This search went through 11 films that contain tellurium to find one with an electron affinity of 4.1 eV, within 0.1 eV, with the electron affinity obtained for each candidate in turn from HSE06@PBE calculations in GPAW. Structural relaxation had been carried out earlier with PBE, and the relaxed structures were used as given. For each candidate, the band gap was available from previous calculations. These values are listed here.

| candidate | crystal structure | film | band gap (eV) |
|---|---|---|---|
| Ga2Te3(010) | Cc | 19.3 Å | 1.2 |
| Pb3TeSeS(010) | Imm2 | 9.5 Å | 1.2 |
| SnPbTeS(11-20) | R3m | 4.4 Å | 1.8 |
| TeO2(010) | P2_12_12_1 | 5.1 Å | 4.5 |
| KNaTe(001) | Pnma | 14.1 Å | 2.5 |
| ZnCdTe2(11-20) | P3m1 | 9.0 Å | 2.4 |
| LiInTe2(110) | I-42d | 11.5 Å | 2.4 |
| CdPbTeSe(11-20) | R3m | 4.4 Å | 2.7 |
| Al2TeC(11-20) | R3m | 9.2 Å | 1.2 |
| MgTe(110) | zinc blende | 9.2 Å | 3.3 |
| Cd3TeSe2(11-20) | P3m1 | 6.7 Å | 2.1 |

Previous results for films that contain tellurium pointed to a smaller electron affinity in those with a larger band gap, and this served as the guide for the search.

The first candidate was LiInTe2(110), whose electron affinity came out at 3.7 eV.

Since the value was too low, the next candidate had a smaller band gap. This was SnPbTeS(11-20), with a band gap of 1.8 eV, and it gave 3.3 eV.

SnPbTeS(11-20) did not follow the rule of thumb, and its result ended further from the target. The band gap therefore did not fully decide the outcome, and we carried on. Since the value was too low, the next candidate had a smaller band gap. This was Ga2Te3(010), with a band gap of 1.2 eV, and it gave 4.1 eV.

This was the crystal we had been looking for, and the search ended there.